Calculations at the PET-MAD-S 1.6 level in UPET are used here to find, one by one, which of 10 crystals of three elements has a longitudinal speed of sound of 7.72 km/s, within 0.20 km/s.

From earlier calculations, mean nearest-neighbour distance is already known for each candidate:

```
candidate  structure  mean nearest-neighbour distance (Å)
ZrV3C4          R-3m                                2.133
Ga4Sb3As       P-43m                                2.562
VMoC2         P4/mmm                                2.135
CsZnBi        P4/nmm                                3.188
BaSr3Si8         R32                                2.691
In6AsP5         C222                                2.564
Cu4AuSn        F-43m                                2.609
Y3GaP4         Pm-3m                                2.809
TaNb2Ge6        C222                                2.660
ZnAl3Ga4          Cm                                2.499
```

For crystals of three elements, earlier results indicate that longitudinal speed of sound mostly falls where mean nearest-neighbour distance is larger. The search uses this to pick candidates.

A first calculation on Cu4AuSn yields 3.83 km/s.

Too low. Next is ZrV3C4, whose mean nearest-neighbour distance of 2.133 Å is smaller, with a result of 8.72 km/s.

Joining the last two results by a straight line gives a mean nearest-neighbour distance of about 2.230 Å. VMoC2, with 2.135 Å, is nearest among those left and yields 7.95 km/s.

Too high. Next is ZnAl3Ga4, whose mean nearest-neighbour distance of 2.499 Å is larger, with a result of 4.98 km/s.

With four runs completed, the search comes to an end without finding the wanted crystal. Both the results and the rule behind the search point to a mean nearest-neighbour distance between 2.135 Å and 2.499 Å. Among the candidates not yet computed, none has a value in that interval. The best result remains VMoC2's, with 7.95 km/s.